Let's find which pressure brings the mean nearest-neighbour distance of Mg3H4Se5 (P-3m1) to 1.8660 Å, within 0.0020 Å. The calculations use PET-OMat-S+D3(BJ) in UPET. Runs exist for 0, 2, 4 and 6 GPa. Those are the only settings we can pick from.

At 0 GPa, the first calculation comes out at 1.8913 Å.

The current value is too high. It is known that pressure usually brings the atoms closer together. Following that, the next setting is 4 GPa, with a result of 1.8694 Å.

That went the right way without reaching the target. Going further, to 6 GPa, gives 1.8608 Å.

The search ends without a match. Settings 4 GPa and 6 GPa are neighbours, and the target of 1.8660 Å lies between their results, but neither result is within the tolerance. The closer of the two is 4 GPa, at 1.8694 Å. Drawing a straight line between the two results, the target would be reached at about 4.8 GPa.

Putting it all together, this table shows each run in the sequence we did them.

```
pressure (GPa)  mean nearest-neighbour distance (Å)
0                                            1.8913
4                                            1.8694
6                                            1.8608
```